Which of 9 crystals that contain tin reaches a band gap of 2.456 eV, within 0.100 eV? We answer by computing candidates in turn with r2SCAN in the unnamed code. For each candidate, the mean nearest-neighbour distance is known from previous calculations. These values are shown below.

```
candidate   structure  mean nearest-neighbour distance (Å)
CeSnO4         P4/mmm                               2.2544
Hf3SnO8         I-42m                               2.0291
SnPbTe2        P4/mmm                               3.2279
TiSnO4         I4_1md                               1.9704
SnO2           P3_221                               1.9455
Si3GeSn2N8         Cc                               1.7804
Sn3Sb           I-42d                               3.0591
Ti2SnPbO6        I4mm                               1.9621
PdSn2        fluorite                               2.8063
```

Earlier results for crystals that contain tin show that a larger mean nearest-neighbour distance mostly goes with a smaller band gap. This trend guides the choice of candidates.

Sn3Sb is calculated first. The result is 0.000 eV.

The value lies below the target, so we move to a smaller mean nearest-neighbour distance. CeSnO4 has 2.2544 Å and gives 1.173 eV.

The result undershoots. A smaller mean nearest-neighbour distance should help, so we take Si3GeSn2N8 (1.7804 Å). It returns 2.474 eV.

This lies within the tolerance, so this crystal is the one looked for.